# The lattice parameter a of BN (zinc blende) as a function of share of B replaced by Al: locating the target

For BN (zinc blende), we are looking for the share of B replaced by Al that gives a lattice parameter a of 4.02 Å within 0.08 Å. Each run is a PBEsol calculation in VASP. Only 0, 25, 75 and 100 % are open to us as settings for the runs.

At 100 %, the starting point, the result is 4.38 Å. A value that is too high from the very end of the range narrows things down to one side. Our next run therefore used 75 %, and it returned 4.20 Å.

The value moved toward the target but fell short, so the next run is further along, at 25 %, giving 3.82 Å. We have run out of settings to try. 25 % and 75 % sit next to each other and their results straddle 4.02 Å, but neither is close enough. The better of the two is 75 %, giving 4.20 Å. A linear estimate places the target near 51 %.